**Finding the biaxial strain in the (001) plane that gives MgCdGe2P4 (I-4) the desired density**

Calculations with PET-OMat-S in UPET 0.3.1 were used to determine at which biaxial strain in the (001) plane the density of MgCdGe2P4 (I-4) comes to 3.63 g/cm³, within 0.01 g/cm³. Runs are available at -2.4, -1.2, 0, +1.2 and +2.4 % and at no other settings, which means the setting in question can only be one of these.

The search begins at 0 %, where the result is 3.69 g/cm³. It is known that stretching a crystal usually lowers its density. With the current value too high, this pointed the search toward +2.4 %, and the run there gave 3.63 g/cm³. The result is within the tolerance of the target, which concludes the search.